The aim is to find the biaxial strain in the (11-20) plane at which W4MoN5 (P-6m2) has a volume per atom of 9.880 Å³, within 0.009 Å³. Each run is a PBEsol calculation in VASP 6.6.1. Calculations are limited to -1.5, -1, -0.5 and 0 %.

At 0 %, the result is 10.072 Å³. The search moves to -0.5 %, because the value is too high and stretching a crystal usually gives it more volume. At -0.5 % the result is 10.007 Å³. The last two results, joined by a straight line, reach the target at about -1.48 %. At -1.5 %, the nearest available setting, the result is 9.884 Å³. This matches the target within tolerance. Three runs in total.